## Locating a crystal with a set density among crystals of space group C2

Objective: a density of 5.475 g/cm³ ± 0.100 g/cm³ among 13 crystals of space group C2. Method: PET-OMAD-S+D3(BJ) in UPET, one candidate per run. The known mean atomic mass of each candidate is listed below.

| candidate | mean atomic mass (u) |
|---|---|
| SiSnPb2Cl12 | 61.66 |
| Zr3Si3N8 | 33.57 |
| GaB5Sb3N3 | 44.26 |
| GaAg2BTe2Se2 | 88.68 |
| Al4N3F3 | 20.69 |
| Ga2Cu2SeS3 | 55.21 |
| Si2GeS6 | 35.68 |
| Mg3Zn2HgO6 | 41.69 |
| Al3InAs2N2 | 46.70 |
| AlGa3In2Sb2As4 | 84.08 |
| Ta2ZnO6 | 58.14 |
| HfSi4GeO12 | 30.86 |
| MgZn5Al4N8 | 31.73 |

The choice of candidates follows a trend seen earlier for crystals of space group C2. Where the mean atomic mass is higher, the density is mostly higher as well.

Run 1: HfSi4GeO12, 3.826 g/cm³.

The result is too low. Ga2Cu2SeS3, with a higher mean atomic mass (55.21 u), follows and gives 4.974 g/cm³.

By a linear estimate the target corresponds to a mean atomic mass of about 65.84 u. The nearest remaining candidate, SiSnPb2Cl12 (61.66 u), gives 3.571 g/cm³.

The result for SiSnPb2Cl12 moved away from the target, against the rule of thumb. Mean atomic mass is therefore not the only factor. The search continues. Since the result is below target, GaAg2BTe2Se2 is chosen for its higher mean atomic mass of 88.68 u. It gives 6.370 g/cm³.

A straight line through the two latest points meets the target near a mean atomic mass of 80.04 u, so AlGa3In2Sb2As4 (84.08 u) is chosen. Result: 5.459 g/cm³.

The search ends here with this crystal. Total: five runs.